Selecting among crystals that contain strontium by maximum zone-centre phonon frequency without LO shift

The question to be answered is which of 14 crystals that contain strontium has a maximum zone-centre phonon frequency without LO shift of 928.6 cm⁻¹, within 20.0 cm⁻¹. The maximum zone-centre phonon frequency without LO shift is calculated for one candidate at a time with SevenNet-l3i5+D3(BJ) in SevenNet. The following values of the mean nearest-neighbour distance are available from earlier calculations.

```
candidate       structure  mean nearest-neighbour distance (Å)
SrTi2PbO6            P4mm                                 2.05
Sr2SnPbF8            P4mm                                 2.31
Sr2ScTaO6          P4/mmm                                 2.14
SrTiO3               P4mm                                 2.09
Sr2ZrTiO6            Amm2                                 2.08
BaSrZr2O6            Pmm2                                 2.23
Sr2SiCO6              R32                                 1.65
SrZn3O4              R-3m                                 2.22
Sr3TaIn3Si2O14       P321                                 1.92
SrTi2PbO6            Amm2                                 2.04
Ba2SrZr3O9         P4/mmm                                 2.27
Sr2TiPbO6            I4/m                                 2.11
BaSrTi2O6            Amm2                                 2.07
Sr2NbAlO6          P4/mmm                                 2.09
```

For crystals that contain strontium, earlier results indicate that the maximum zone-centre phonon frequency without LO shift is mostly lower where the mean nearest-neighbour distance is larger. This trend is used in choosing the next candidate. The first candidate chosen is Sr2SnPbF8. Its maximum zone-centre phonon frequency without LO shift is calculated as 450.1 cm⁻¹. This is too low, so a crystal with a smaller mean nearest-neighbour distance is taken next: Sr3TaIn3Si2O14, whose mean nearest-neighbour distance is 1.92 Å. It gives 930.7 cm⁻¹. Since the target of 928.6 cm⁻¹ is met within the tolerance, this crystal is taken as the answer.